### Finding the pressure that gives Al2Ru (I4/mmm) a target density

The question is at which pressure the density of Al2Ru (I4/mmm) reaches 6.320 g/cm³, within 0.030 g/cm³. I answered it with PBE calculations in VASP. I can only run the calculations at 0, 4, 8 and 12 GPa, so the answer has to come from one of those settings.

At 4 GPa the first calculation gives 6.268 g/cm³.
So far the value is too low. We know that pressure raises the density, so the next setting I tried was 8 GPa. It gave 6.399 g/cm³.
So the search ends without a match. The neighbours 4 GPa and 8 GPa straddle 6.320 g/cm³, and neither is close enough. I would report 4 GPa, which gave 6.268 g/cm³, and note that a linear estimate places the target near 5.6 GPa.